We want the biaxial strain in the (001) plane at which the maximum zone-centre phonon frequency without LO shift of PaYO4 (I4_1/amd) reaches 647.0 cm⁻¹, within 2.0 cm⁻¹. r2SCAN+D3(BJ) calculations in the unnamed plane-wave code answer this. Our data set gives results at 0, +1.5, +3 and +4.5 % only.

We start at 0 %. The result is 669.0 cm⁻¹. The first run used a setting at one end of the range and gave a value that is too high. Only settings on one side remain. The next run therefore uses +3 %, which gives 648.0 cm⁻¹. This lies within the tolerance of the target, so the search ends.